We seek, among 12 films with (010) faces, a crystal whose density of states near the Fermi level is 1.632 states/eV per atom, to within 0.050 states/eV per atom. Candidates are calculated one after another with PBE in Quantum ESPRESSO.

Previous calculations supply the mean nearest-neighbour distance for all candidates. They are listed below.

| candidate | crystal structure | film | mean nearest-neighbour distance (Å) |
|---|---|---|---|
| W3SiGe5(010) | Fmm2 | 14.1 Å | 2.599 |
| Ta2WCN2(010) | Amm2 | 4.6 Å | 2.006 |
| Nb3AsP2(010) | Imm2 | 10.1 Å | 2.497 |
| TiW(010) | Cmmm | 6.8 Å | 2.700 |
| TiTa(010) | Cmmm | 9.3 Å | 2.735 |
| HfTiC2(010) | Pmmn | 9.1 Å | 2.189 |
| Ta2NbC3(010) | Immm | 6.7 Å | 2.164 |
| AlPd2(010) | Pnma | 6.2 Å | 2.537 |
| CoNiPt(010) | Imm2 | 7.3 Å | 2.506 |
| ZrTiSi2(010) | Pmc2_1 | 10.4 Å | 2.525 |
| Al2Ni3Sb2(010) | Cm | 7.9 Å | 2.467 |
| CoAuSi2(010) | Pmn2_1 | 16.4 Å | 2.350 |

For films with (010) faces, previous results link the two properties. A larger mean nearest-neighbour distance usually comes with a higher density of states near the Fermi level. This guides the choice.

Starting with Al2Ni3Sb2(010), we obtain 0.470 states/eV per atom. The value lies below the target. A larger mean nearest-neighbour distance is called for, and TiTa(010), at 2.735 Å, gives 1.905 states/eV per atom. A linear estimate gives a mean nearest-neighbour distance of about 2.684 Å for the target. Of the candidates left, TiW(010) lies closest, at 2.700 Å. It gives 1.603 states/eV per atom. This meets the target of 1.632 states/eV per atom within the tolerance. The crystal sought has been found after three runs.